To find the biaxial strain in the plane normal to [111] that brings the shortest interatomic distance of KMgF3 (cubic perovskite) to 1.999 Å (within 0.001 Å), I ran a series of PBEsol calculations in the unnamed code. For this I'm restricted to runs at 0, +0.5, +1 and +1.5 %.

I started at 0 % and got 1.996 Å. At this point the value is too low. Since stretching a crystal usually moves its atoms apart, I moved to +1 %, which gave 2.005 Å. From a linear estimate on the last two runs, the target should be at about +0.33 %. I went with +0.5 %, the nearest option, and it gives 2.000 Å. That meets the target within the tolerance, after three runs.

For reference, this is the full list of runs, in the order they were done.

| strain (%) | shortest distance (Å) |
|---|---|
| 0 | 1.996 |
| 1 | 2.005 |
| 0.5 | 2.000 |